This section looks for a band gap of 4.40 eV among 10 crystals of space group P1, with a tolerance of 0.10 eV. Calculations use PBEsol in VASP 6.6.1 and are done one by one.

The formation energy of each candidate is known from earlier calculations:

```
candidate       formation energy (eV/atom)
Fe4SbAs3S4                          -0.555
AlGaAsN                             -0.321
HfSiGeO6                            -2.639
Al5Ga3In4As6P6                      -0.325
InCuTeS                             -0.318
Al5In3O12                           -2.511
Mg3Zn2CdO6                          -2.015
Ta4Nb2C2N                           -0.775
Ga12BiSb2As3P6                      -0.235
Na6B2Se5S                           -0.797
```

The choice is guided by earlier results for crystals of space group P1. In these, the band gap is mostly smaller where the formation energy is higher.

The first candidate is Al5In3O12. Its band gap comes out at 2.86 eV. The result falls short of the target. We move to HfSiGeO6, with a lower formation energy of -2.639 eV/atom, and get 4.45 eV. This crystal matches the target. No further candidates are needed.